Selection of a crystal with a given minimum direct gap from a set of crystals of space group Pmm2

Calculations with GLLB-SC in GPAW are used to find, among 11 crystals of space group Pmm2, a crystal whose minimum direct gap equals 4.9 eV to within 0.2 eV. Only one candidate is calculated at a time. The crystal structures were relaxed beforehand with r2SCAN. The candidates are listed below together with their mean atomic masses, which are known in advance.

```
candidate   mean atomic mass (u)
HfSnPb2O6                     81
MgCdHg2Te4                   131
Sr2ZrTiO6                     41
Ba2HfTiO6                     60
ZrTiSn2O6                     47
AlInSbP                       74
MgZn5Te6                      93
Al3InAs4                      62
Zr3HfO8                       48
MgCdSeS                       62
MgZn5Se6                      69
```

Among crystals of space group Pmm2, earlier results indicate that the minimum direct gap is mostly smaller where the mean atomic mass is higher. This trend was used in selecting candidates.

Starting with AlInSbP, a value of 0.8 eV is obtained. As the value falls short of the target, a candidate with a lower mean atomic mass is chosen, namely Sr2ZrTiO6 (41 u), which yields 4.9 eV. This crystal is thus the one sought, and no further candidates were calculated. In total, two runs were made.